Searching crystals of space group Cm for a target minimum direct gap

Calculations with CP2K 2026.2 at the PBEsol level are applied to 11 crystals of space group Cm, one at a time, to find a crystal whose minimum direct gap is 0.242 eV within 0.060 eV. Earlier calculations provide the formation energy for every candidate, as summarised below.

| candidate | formation energy (eV/atom) |
|---|---|
| KYHg2Cl8 | −1.36 |
| ZrGe3O8 | −1.95 |
| SiGe3 | 0.01 |
| AlGa4InN6 | −0.60 |
| Ta2NbAsO10 | −2.33 |
| ZnCd3Te4 | −0.35 |
| Zn2PbTe2Se | −0.30 |
| Ta3VN4O4 | −1.95 |
| Al2GaSbAs2 | −0.25 |
| Ta2NbPO10 | −2.57 |
| Sc2AlGaS5O | −1.63 |

For crystals of space group Cm, earlier results show that the formation energy and the minimum direct gap mostly move in opposite directions, with a higher formation energy usually coinciding with a smaller minimum direct gap, and the search made use of this.

AlGa4InN6 is taken as the first candidate and yields 1.483 eV. Too high a result leads next to SiGe3, whose formation energy of 0.01 eV/atom is higher, and the calculation gives 0.268 eV. This crystal is therefore the one that was sought, and the search ended there.